For BN (P-6m2), the biaxial strain in the (0001) plane is sought at which the mean nearest-neighbour distance comes to 1.466 Å (within 0.003 Å). The runs use GFN1-xTB in tblite 0.8.0. The accessible settings are limited to 0, +1.5, +3 and +4.5 %.

At +4.5 % the first run gives 1.511 Å. The result so far is too high. As stretching a crystal usually moves its atoms apart, the search moves to +3 %, which yields 1.490 Å. A straight line through the last two runs reaches the target at about +1.3 %. The nearest available setting is +1.5 %, which gives 1.468 Å. This lies within the tolerance of the target, so no further run is needed. Total: three runs.